Finding the share of Si replaced by Sb that gives ZrTi2TaSi8 (Pmm2) the wanted lattice parameter b

The question is at which share of Si replaced by Sb the lattice parameter b of ZrTi2TaSi8 (Pmm2) comes to 3.699 Å, within 0.005 Å. It is settled by PBEsol calculations run in VASP. The settings open to us are limited to 0, 3.12, 6.25 and 12.5 %.

Starting at 0 %: 3.599 Å.

Result too low at the extreme setting used first. Only one side is left to try, starting with 3.12 %: 3.620 Å.

By a straight line through the last two points, the target lies at about 14.9 %. The run at 12.5 %, the closest setting available, gives 3.698 Å.

Target reached within the tolerance after three runs, so no further runs are needed.